We want the strain along [010] under uniaxial stress that brings the uniaxial stress of Pb2SeS (Pmm2) to 1.9 GPa. A deviation of up to 0.4 GPa is accepted. The runs use PBEsol, in GPAW. The available settings are -3, -1.5, +1.5 and +3 %. No others can be run.

To begin, we take -3 %. This yields -5.1 GPa. The current value is too low. It is known that more stretching needs more tensile stress. This points towards +1.5 %, which gives 1.9 GPa. This is within the tolerance, so the search ends.